# TiMoSe4 (Pmma): setting the mean nearest-neighbour distance by pressure

The task is to find the pressure at which the mean nearest-neighbour distance of TiMoSe4 (Pmma) reaches 2.524 Å, within 0.001 Å. We answer this with PBE+D3(BJ) calculations in VASP. Calculations are limited to this set: 0, 1, 2 and 3 GPa.

We start at 0 GPa and get 2.529 Å. The result so far is too high. Since pressure usually brings the atoms closer together, the next run uses 2 GPa, which gives 2.519 Å.

A straight line through the last two runs reaches the target at about 1.0 GPa. The nearest setting available is 1 GPa, which gives 2.524 Å. That is close enough to 2.524 Å, and the search ends after three runs.